Finding the biaxial strain in the (0001) plane that gives Si3GeSn2C4 (R3m) the volume per atom we want

Our goal here is a volume per atom of 13.79 Å³ for Si3GeSn2C4 (R3m), within 0.02 Å³. We vary the biaxial strain in the (0001) plane and calculate each setting with LDA in CP2K. Here the calculations cover -0.5, 0, +0.5 and +1 % and no other settings.

Running first at 0 %, we get 13.90 Å³. Right now we are too high. Here the physics helps: stretching a crystal usually gives it more volume. That points us to -0.5 %, which gives 13.78 Å³. That falls inside the tolerance around the target, and we are done after two runs. If we interpolate between the runs, we hit exactly 13.79 Å³ at about -0.458 %.